Crystals that contain nickel: screening by effective electron mass

Which of these 14 crystals that contain nickel reaches an effective electron mass of 1.36 mₑ within 0.06 mₑ? Running them in turn with r2SCAN in VASP. Each candidate already has a calculated band gap. The values are below.

| candidate | band gap (eV) |
|---|---|
| HfNiSi (half-Heusler) | 0.82 |
| ScNiSb (half-Heusler) | 0.34 |
| SrNiO3 (P6_3/mmc) | 1.62 |
| Sr2NiTeO6 (C2/m) | 1.46 |
| Rb4Ni3Pd3S8 (C2) | 1.14 |
| NiP2 (C2/c) | 0.58 |
| Sr2NiSeO6 (I4/m) | 1.06 |
| CaMgNi4O8 (I-4) | 0.44 |
| YNbNi2Sn2 (R3m) | 0.48 |
| Ti4NiPt3Ge4 (R3m) | 0.92 |
| LuNiP (half-Heusler) | 0.63 |
| Mg3NiO4 (Pm-3m) | 2.76 |
| Sr2NiMoO6 (I4/m) | 1.70 |
| KNaNiF6 (F-43m) | 2.31 |

Earlier results on crystals that contain nickel: band gap and effective electron mass mostly rise together. A larger band gap usually means a larger effective electron mass. This guides which candidate to try.

1. First calculation, Mg3NiO4: 1.43 mₑ.
2. Over target, so smaller band gap next. Candidate KNaNiF6, band gap 2.31 eV. Result: 2.13 mₑ.
3. Wrong direction with KNaNiF6, despite its band gap. Keep searching. Over target, so smaller band gap next. Candidate Sr2NiTeO6, band gap 1.46 eV. Result: 1.33 mₑ.

So this crystal meets the target of 1.36 mₑ. Search finished after three runs.